Using VASP with r2SCAN, we search for the pressure at which the lattice parameter a of Bi2Te3 (R-3m) equals 4.44 Å to within 0.01 Å. Only the following settings can be computed: 0, 1, 2 and 3 GPa.

Our starting point is 2 GPa. There the result is 4.38 Å. We know that pressure usually shortens the lattice parameters. With the current value too low, this points to 1 GPa as the next setting, and the run there gives 4.41 Å. A straight line through the last two runs reaches the target at about 0.0 GPa. The nearest setting available is 0 GPa, which gives 4.44 Å. This is within the tolerance, so the search ends here.